To find which of 9 crystals of space group Pm has a band gap of 1.902 eV within 0.080 eV, I calculated the candidates one by one with PBEsol in CP2K. I took the geometries from a prior relaxation with LDA.

Each candidate's mean atomic mass is known in advance, as shown in the table below.

```
candidate,mean atomic mass (u)
Ni4Si3Ge,48.96
Zn8Cd2TeSe4S5,67.58
Ti5Nb3,64.76
Ta3NbO10,56.84
Zr5Nb3,91.85
KTlH4N2,34.44
TaNbO5,50.55
Hf5Nb3,146.40
Mg2Sc2AlGaO8,25.94
```

For crystals of space group Pm, earlier calculations show that the band gap mostly falls as the mean atomic mass rises: a higher mean atomic mass usually comes with a smaller band gap. This guided my choice. Starting with Mg2Sc2AlGaO8, I obtain 3.752 eV. Because this is too high, I picked Zn8Cd2TeSe4S5 next, with a higher mean atomic mass (67.58 u). The calculation yields 0.869 eV. The last two results, joined by a straight line, point to a mean atomic mass of about 52.66 u. Among those left, TaNbO5 is closest, at 50.55 u. It yields 2.029 eV. Since the result exceeds the target, the next candidate has a higher mean atomic mass. I took Ta3NbO10 (56.84 u) and obtained 1.909 eV. That is within the tolerance of the target, and I stopped the search at this crystal.